Here I looked for the biaxial strain in the (110) plane that gives RbCl (CsCl type) a band gap of 4.86 eV, allowing a deviation of 0.01 eV. All runs used PBEsol+SOC in Elk. Before these calculations, the structures were relaxed with PBEsol, which is a different method from the one used for the values here. Keep in mind that we can only run the calculations at -1, -0.5, 0, +0.5 and +1 %, so the answer has to be one of those settings.

A first run at +0.5 % gives 4.90 eV. The value is too high, but a single run cannot show which way the setting should change. A second run at +1 % gives 4.87 eV. This result is within the tolerance, which ends the search.